The aim is a transverse strain of -0.589 % for CrSe (wurtzite), within 0.100 %, by changing the strain along [0001] under uniaxial stress. Each setting was calculated with PBE, using SIESTA. Since the calculations can only be done at -2, -1, +1 and +2 %, the question really comes down to which of these settings gets closest.

I started at +2 %, which gives -1.095 %. The current result is too low, and a crystal that is stretched in one direction usually shrinks across it. Putting those two together, the next setting to try was -1 %. It gave 0.545 %. A linear estimate from the last two runs suggests +1.1 %. I ran the nearest available setting, +1 %, and got -0.561 %. This is close enough to the target of -0.589 %, and the search ends after three runs.